Calculations with PBEsol in Quantum ESPRESSO 7.5 determine which strain along [0001] under uniaxial stress brings the volume per atom of ZrSiC2 (R3m) to 13.151 Å³, within 0.010 Å³. Only the settings 0, +0.75, +1.5 and +2.25 % are accessible to the calculations.

A first calculation at +1.5 % gives 13.229 Å³. 0 % is chosen next because the value so far is too high and stretching a crystal usually gives it more volume. It gives 13.129 Å³. The results at 0 % and +1.5 % bracket the target. The next run, at +0.75 %, gives 13.178 Å³. No available setting meets the target. The neighbouring settings 0 % and +0.75 % give results on either side of 13.151 Å³, both outside the tolerance. Closest is 0 %, with 13.129 Å³. Linear interpolation between the two places the target at about +0.34 %.